Which of these 9 sheets that contain tin has an electron affinity of 5.889 eV, give or take 0.100 eV? One candidate at a time, SCAN calculations in VASP answer that. Structures came from an earlier relaxation with PBEsol.

Earlier calculations give the band gap of every candidate, listed below.

| candidate | band gap (eV) |
|---|---|
| SnTe | 0.62 |
| Hf2TiSnS8 | 0.95 |
| GeSnS4 | 1.23 |
| HfSnS4 | 0.62 |
| SnSe | 0.90 |
| GeSn3C4 | 1.47 |
| GeSnC2 | 1.83 |
| Hf4PtSnS12 | 1.66 |
| Hf4TiSnS12 | 0.77 |

To pick the next candidate, it helps that earlier results for sheets that contain tin show the electron affinity mostly falling as the band gap rises: a larger band gap tends to mean a smaller electron affinity. I began with HfSnS4 and got an electron affinity of 6.240 eV. Too high. Moving to a larger band gap, the next candidate is Hf4TiSnS12 at 0.77 eV, giving 5.855 eV. This crystal matches 5.889 eV within tolerance, which ends the search.